Exercise: which of 9 crystals of space group Imm2 has a transverse speed of sound of 1.40 km/s, within 0.10 km/s? The transverse speed of sound is calculated with PBEsol in VASP, one candidate at a time.

Each candidate comes with a known mean atomic mass, shown in the table.

```
candidate  mean atomic mass (u)
Ta2AlRhO8                    52
AlGaInP3                     51
Al2InP2N                     41
CdHg4S5                     108
CdHg4Se5                    131
AlCuPt                       95
B3AsP2                       28
TiMoP2                       51
CdHg4Te5                    155
```

To choose, we look at earlier results for crystals of space group Imm2. There, a lower transverse speed of sound mostly goes with a higher mean atomic mass.

First we calculate AlGaInP3. This gives 3.31 km/s. Too high. We move to a higher mean atomic mass and choose CdHg4S5 (108 u). This gives 1.51 km/s. The value is above the target. The next candidate should have a higher mean atomic mass. We take CdHg4Se5, whose mean atomic mass is 131 u. The result is 1.39 km/s. This is the crystal sought. We found it after three runs.